# The band gap of ZnSnO3 (R-3) as a function of biaxial strain in the (0001) plane

The aim is to determine at which biaxial strain in the (0001) plane the band gap of ZnSnO3 (R-3) reaches 3.10 eV, within 0.02 eV. This is addressed with calculations at the GLLB-SC level in GPAW 26.7.0. All calculations used structures that had previously been relaxed with PBEsol. Calculations are available only at 0, +1, +2 and +3 %.

Initially, a run is made at 0 %. It returns 3.37 eV.
A value that is too high at the very edge of the range leaves only one direction open. Accordingly, +2 % is tried next, with a result of 3.11 eV.
This is within the tolerance of the target, and the search ends here.